## A worked example: screening crystals that contain scandium by bulk modulus

Which of these 16 crystals that contain scandium has a bulk modulus of 85.34 GPa, to within 6.00 GPa? To find out, we calculate the bulk modulus for one candidate at a time, using HSE06 in the unnamed code. Before we begin, it helps to look at the formation energy of each candidate. The values come from earlier calculations and are shown below.

| candidate | structure | formation energy (eV/atom) |
|---|---|---|
| Mg2Sc6O | Fm-3m | -0.67 |
| ScHfSn | P4/nmm | -0.57 |
| Y3ScO | Pm-3m | -1.12 |
| ScIn2Cu3O6 | C2/m | -1.64 |
| ScSiO | R-3m | -2.18 |
| ScZnAu6 | P4/mmm | -0.33 |
| La3ScO | Pm-3m | -1.15 |
| Mg2Sc6N | Fm-3m | -0.48 |
| Sc3CuO | Pm-3m | -1.32 |
| ScAgS2 | P3m1 | -1.43 |
| YScCO | P6_3mc | -1.96 |
| Sc2InCu3O6 | C2/m | -2.09 |
| CuScO2 | R-3m | -2.55 |
| Sc4GaN5 | R-3m | -1.68 |
| ScWO4 | Cmmm | -2.67 |
| Sc2TaNbO8 | P2 | -3.29 |

When we choose among the candidates, a pattern from earlier results helps. In crystals that contain scandium, those with a higher formation energy mostly have a lower bulk modulus.

1. First we take ScWO4, for which the bulk modulus is 227.26 GPa.
2. The result is above the target. Moving to a higher formation energy leads to ScHfSn, whose formation energy is -0.57 eV/atom. The calculation gives 88.67 GPa.

This lies close enough to 85.34 GPa, so the search ends with this crystal after two runs.